# Y (hcp): mean nearest-neighbour distance against pressure

At which pressure does the mean nearest-neighbour distance of Y (hcp) reach 3.372 Å, to within 0.005 Å? Calculations with PET-OMAD-S in UPET 0.3.1 answer this. The choice is restricted to 0, 1, 2 and 4 GPa.

First run at 0 GPa: the result is 3.480 Å. 2 GPa is tried next because the value so far is too high and pressure usually brings the atoms closer together. The result is 3.422 Å. On a linear estimate the target lies at about 3.7 GPa. The nearest setting that can be used is 4 GPa. It gives 3.374 Å. That is within the tolerance, so the search ends here.